Which biaxial strain in the (100) plane brings the minimum direct gap of Al2SiO5 (Pnma) to 4.988 eV, within 0.030 eV? PBEsol calculations in VASP are made at several settings to find out. The available settings are limited to -3, -1.5, 0, +1.5 and +3 %.

The first run, at +3 %, gives 4.785 eV. The starting setting lay at the limit of the range, and its value was below the target. All remaining candidates lay on one side of it. +1.5 % was tried next and gave 4.981 eV. This lies within the tolerance of the target, so the search ends.